Finding the biaxial strain in the (0001) plane that gives NbWTe2Se2 (P3m1) a chosen mean nearest-neighbour distance

What biaxial strain in the (0001) plane gives NbWTe2Se2 (P3m1) a mean nearest-neighbour distance of 2.668 Å, within 0.001 Å? rev-vdW-DF2 calculations in Quantum ESPRESSO provide the answer. The choice is limited to -1.6, -0.8, 0, +0.8 and +1.6 %, since runs are possible only there.

At 0 %, the first run gives 2.661 Å.
+1.6 % comes next and gives 2.672 Å. It was chosen because the value so far is too low and stretching a crystal usually moves its atoms apart.
A straight line through the last two runs reaches the target at about +1.02 %. The nearest available setting, +0.8 %, gives 2.666 Å.
The neighbouring settings +0.8 % and +1.6 % bracket the target of 2.668 Å, but neither result lies within the tolerance. The closest is +0.8 %, with 2.666 Å. A straight line between the two results reaches the target at about +1.07 %.

The following table gives every run in the sequence in which it was carried out.

```
strain (%)  mean nearest-neighbour distance (Å)
0                                         2.661
1.6                                       2.672
0.8                                       2.666
```